This search runs through 10 crystals of space group P-3m1 that contain oxygen, one calculation at a time, until one has a formation energy of −3.6200 eV/atom, within 0.0700 eV/atom. All calculations use LDA in VASP. Earlier calculations already provide the mean nearest-neighbour distance of each candidate, as listed below.

| candidate | mean nearest-neighbour distance (Å) |
|---|---|
| Ce2ZrO6 | 2.229 |
| Mg2ZnO3 | 2.083 |
| Ba2LaTi3O9 | 2.120 |
| LaYTi2O6 | 2.015 |
| LaSc2BiO6 | 2.104 |
| Ba2LaFe3O9 | 2.067 |
| ReMo2O9 | 1.870 |
| LaLu2YO6 | 2.178 |
| ScInCu2O4 | 1.880 |
| Zr2HfO6 | 2.165 |

Previous results for crystals of space group P-3m1 that contain oxygen point to a pattern. Those with a larger mean nearest-neighbour distance tend to have a lower formation energy, and this pattern steers the search.

For LaLu2YO6, tried first, the formation energy is −3.8534 eV/atom. The last result lies below the target, which calls for a smaller mean nearest-neighbour distance. The candidate Ba2LaTi3O9, at 2.120 Å, yields −3.6068 eV/atom. The target of −3.6200 eV/atom has now been reached closely enough, and this crystal ends the search after two runs.